This search covers 13 crystals of three elements. We seek a mean nearest-neighbour distance of 2.261 Å within 0.040 Å. Each candidate is calculated in turn with PBEsol in Quantum ESPRESSO.

For each candidate, the known mean atomic mass is given below.

```
candidate	structure	mean atomic mass (u)
NaGeI3	cubic perovskite	95.26
LaScO3	R3c	46.37
MnBeN2	P6_3/mmc	22.99
HfGeO4	P-4m2	52.52
Ta3RuC2	P6_3/mmc	111.32
BSbN2	P3m1	40.15
BaVSb2	I4/mmm	107.95
Zr2NO	R-3m	53.11
Al2In3P5	I-4m2	55.33
LiIn2Ir	Heusler	107.20
Na2MgF4	I4/mmm	20.90
ZnCd2Pt	P4/mmm	121.32
V2TeSe	C2/m	77.11
```

Among crystals of three elements, those with a higher mean atomic mass mostly have a larger mean nearest-neighbour distance, according to earlier results. The search uses this trend. We start with BSbN2. It gives 1.735 Å. Below the target, the search moves to a higher mean atomic mass and takes V2TeSe (77.11 u). This gives 2.527 Å. A linear estimate from the last two results points to a mean atomic mass near 64.70 u. The closest remaining candidate is Al2In3P5 (55.33 u). Its result is 2.457 Å. Since the value is too high, we try LaScO3. Its mean atomic mass of 46.37 u is lower. The result is 2.123 Å. A straight line gives about 50.07 u for the mean atomic mass. Among the remaining crystals, HfGeO4 (52.52 u) is nearest. The result is 1.937 Å. The value for HfGeO4 moved away from the target. Thus mean atomic mass is not the only factor. We go on. Since the value is too low, we try Zr2NO. Its mean atomic mass of 53.11 u is higher. The result is 2.251 Å. It meets the target within the tolerance. The search ends after six runs.